Finding the share of Ga replaced by Al that gives GaAs (wurtzite) a chosen lattice parameter c

The question was at which share of Ga replaced by Al the lattice parameter c of GaAs (wurtzite) reached 6.6057 Å, within 0.0006 Å. We answered it with PBEsol calculations in GPAW. The answer had to come from runs at 0, 16.7, 50 and 83.3 %. Those were the only settings allowed.

We started at 50 %. The result was 6.6018 Å. The value lay below the target. One run could not tell us which way to move. At 0 %, we got 6.6076 Å. A linear estimate put the target at about 16 %. The next run used 16.7 %, the nearest setting. Result: 6.6059 Å. This lay within the tolerance of the target, so we stopped.

The table below lists all runs in the order they were made.

| share replaced (%) | c (Å) |
|---|---|
| 50 | 6.6018 |
| 0 | 6.6076 |
| 16.7 | 6.6059 |